We look for the share of As replaced by Bi that brings the Debye temperature of InAs (zinc blende) to 149 K, allowing a deviation of 5 K. Each run uses r2SCAN in the unnamed code. We are restricted to runs at 0, 25, 50, 75 and 100 %.

A first run is made at 75 %, and it gives 165 K.

The first result exceeds the target. A second point is needed to see the direction, so we calculate at 25 % and get 213 K.

The linear estimate from the last two runs is about 92 %. The closest setting we can use is 100 %, and there the result is 151 K.

This is within the tolerance of the target, so the search ends here.

The table below lists every run described above, in the order in which it was made.

```
share replaced (%)  elastic Debye temperature (K)
75                                            165
25                                            213
100                                           151
```